Which strain along [100] under uniaxial stress gives Pt2SiGe (Pmc2_1) a volume per atom of 15.55 Å³? We accept results within 0.01 Å³. The calculations use GPAW with PBEsol. The available settings are -1.6, -0.8, 0, +0.8 and +1.6 %. Runs at any other setting are not possible.

At 0 %, the first run gives 15.59 Å³.

From physics we know that stretching a crystal usually gives it more volume. The current value is too high, so we move to -0.8 %. The result is 15.55 Å³. This meets the target. The search is over after two runs.